The question is which of 14 crystals of two elements has a density of 9.7 g/cm³, within 0.6 g/cm³. I answer it by calculating the candidates one after another with MEAM in LAMMPS 22 Jul 2025. For every candidate I already have the mean atomic mass, given in this table.

| candidate | structure | mean atomic mass (u) |
|---|---|---|
| Ni3Pd | Cu3Au type | 70.62 |
| CoCu3 | C2/c | 62.39 |
| CoPt | R-3m | 127.01 |
| Fe3Ni | Cu3Au type | 56.56 |
| CoNi4 | I4/m | 58.74 |
| Fe3Ni | R-3m | 56.56 |
| MnCo3 | R-3m | 57.93 |
| FePd | R-3m | 81.13 |
| Si7C5 | P3m1 | 21.39 |
| Fe13Co3 | P4/mmm | 56.42 |
| CuPt | C2/m | 129.31 |
| LiMg7 | Im-3m | 22.13 |
| LiMg2 | P-6m2 | 18.52 |
| MnNi | CsCl type | 56.82 |

For crystals of two elements, the density is mostly higher where the mean atomic mass is higher, according to earlier results. This guided my choice. The first calculation, for CuPt, gives 15.8 g/cm³. Since the result is too high, I moved to FePd, whose mean atomic mass is lower at 81.13 u. The result is 9.8 g/cm³. This is the crystal I was looking for, so the search ends after two runs.